**Screening films that contain silicon for a wanted value of the work function**

Which of 15 films that contain silicon has a work function of 3.60 eV, within 0.06 eV? The work function is calculated for one candidate at a time with r2SCAN in VASP. Before the search starts, the mean nearest-neighbour distance of the candidates is already available from earlier calculations. The values are collected here.

```
candidate	crystal structure	film	mean nearest-neighbour distance (Å)
VCoSi(110)	half-Heusler	5.7 Å	2.259
PtSi(010)	Pnma	5.4 Å	2.378
YRh2Si2(100)	I4/mmm	4.0 Å	2.434
TiSi(010)	Cmmm	4.1 Å	2.610
TiSiGe(010)	Fdd2	10.8 Å	2.575
WSiC2(11-20)	R3m	4.6 Å	1.866
Ni2SiGe(010)	Pmc2_1	16.9 Å	2.283
SrSi2(001)	P4_332	6.6 Å	2.627
Mo2SiC(100)	Pmn2_1	4.5 Å	2.121
OsSi(001)	P2_13	9.6 Å	2.370
HfSi(100)	Pnma	3.4 Å	2.525
YbSi(001)	Cmcm	5.8 Å	2.712
Pt2SiGe(100)	Pmma	4.9 Å	2.442
TaWSi(010)	Ima2	9.0 Å	2.542
LaNiSi2(001)	Cmcm	4.1 Å	2.478
```

In earlier results for films that contain silicon, those with a larger mean nearest-neighbour distance mostly had a smaller work function. This trend is used to decide which candidate to try next. We start with Mo2SiC(100). Its work function comes out as 4.28 eV. The value is too high. We move to a larger mean nearest-neighbour distance and take OsSi(001) (2.370 Å), which gives 4.93 eV. With OsSi(001) the value moved away from the target, contrary to the rule of thumb. The mean nearest-neighbour distance evidently does not decide everything, and the search goes on. Since the value is too high, the next crystal should have a larger mean nearest-neighbour distance. The choice is YbSi(001), at 2.712 Å, and it yields 3.53 eV. A straight line through the last two results puts the target at a mean nearest-neighbour distance of about 2.695 Å. Of the remaining candidates, SrSi2(001) comes nearest (2.627 Å), and it gives 3.41 eV. SrSi2(001) takes the value further from the target, not closer, which shows that the mean nearest-neighbour distance is only part of the picture. The search carries on. Because the last result falls short of the target, TiSiGe(010) is taken next for its smaller mean nearest-neighbour distance of 2.575 Å. Its result is 3.97 eV. The straight line through the two latest results reaches the target at a mean nearest-neighbour distance near 2.609 Å, so TiSi(010), at 2.610 Å the nearest remaining choice, is calculated next. It gives 3.60 eV. This crystal is the one that was looked for, so the search ends here.